Target: an elastic constant C44 of 73.26 GPa, within 3.00 GPa. Candidates: 17 crystals that contain cadmium. Each is calculated in turn with SevenNet-l3i5 in SevenNet 0.13.0. Known values of the mean nearest-neighbour distance from earlier calculations are listed for all candidates.

| candidate | mean nearest-neighbour distance (Å) |
|---|---|
| CdHg4Te5 (I-4m2) | 2.88 |
| SrCd2F6 (P-3m1) | 2.38 |
| CdGeN2 (P3m1) | 1.95 |
| MnCdTe2 (R3m) | 2.77 |
| CdPbTe2 (P3m1) | 2.95 |
| Al4CdCuO8 (F-43m) | 1.95 |
| Al2CdGeO6 (R3) | 1.92 |
| CdSnO3 (R32) | 2.14 |
| CdSbO3 (R3) | 2.11 |
| MnCdTe2 (P312) | 2.94 |
| MgZn2CdSe4 (P3m1) | 2.53 |
| Li4Cd2SnPb (R-3m) | 2.90 |
| LiDy4Cd2Re (R-3m) | 2.98 |
| CdSnSeS (R3m) | 2.85 |
| Zn5Cd3S8 (P3m1) | 2.41 |
| Mg2Cd2SeS3 (P3m1) | 2.53 |
| MgCd3Se2S2 (R3m) | 2.59 |

Earlier results cover crystals that contain cadmium. Within this group, the elastic constant C44 is mostly lower when the mean nearest-neighbour distance is larger. This trend guides the next choice. The first calculation is for CdSbO3. The result is 27.45 GPa. The value lies below the target. So the next candidate should have a smaller mean nearest-neighbour distance. Al2CdGeO6 is chosen, at 1.92 Å. Its result is 74.15 GPa. Its value meets the target of 73.26 GPa within the tolerance. The search stops with this crystal.